The target is a minimum direct gap of 1.916 eV for Li2GeTeO6 (R3), with a tolerance of 0.010 eV. The setting varied is the biaxial strain in the (0001) plane. Each run uses PBE in VASP 6.6.1. Calculations are available only at -1, 0, +1 and +2 %.

The first run is at 0 %. It gives 1.855 eV. This value is too low. One run does not show which way to go. A second run is therefore made at +2 %. It gives 1.711 eV. By a straight line through the last two results, the target lies at about -0.8 %. Of the available settings, -1 % is nearest. It yields 1.914 eV. This value is close enough to the target. The search is complete.